The question is which of 13 crystals that contain silicon has a band gap of 2.2 eV, within 0.2 eV. We calculate the band gap one candidate at a time with LAK in VASP 6.6.1. All structures used here come from an earlier relaxation with PBE. Here is the known mean atomic mass for every candidate.

| candidate | structure | mean atomic mass (u) |
|---|---|---|
| TiSiC2 | P3m1 | 24.99 |
| Si3Sn | R-3m | 50.74 |
| Ni2Si3 | P-3m1 | 40.33 |
| Li4SiCO6 | C2 | 13.65 |
| TiSiC2 | P6_3mc | 24.99 |
| SiGeSn2O8 | Pmmm | 38.84 |
| Zr2SiGeO8 | I-4 | 34.26 |
| Ni3PtSi8 | R-3m | 49.65 |
| CoIrRuSi6 | Imm2 | 57.86 |
| Co2PtRuSi8 | R3m | 53.22 |
| CoPd3Si8 | Cmmm | 50.24 |
| SiGePbO6 | P2 | 44.88 |
| Hf3WSi4 | Pmm2 | 103.96 |

For crystals that contain silicon, earlier results point to a trend: as the mean atomic mass goes up, the band gap mostly goes down. So a higher mean atomic mass suggests a smaller band gap, and we pick accordingly.

For the first candidate, Ni2Si3, the band gap is 0.0 eV.

Below target, so on to Li4SiCO6, where the mean atomic mass is lower (13.65 u). It gives 4.4 eV.

The result is above target, so a higher mean atomic mass is called for. SiGeSn2O8 has 38.84 u and comes out at 2.1 eV.

This is the crystal we were looking for, so the search stops after three runs.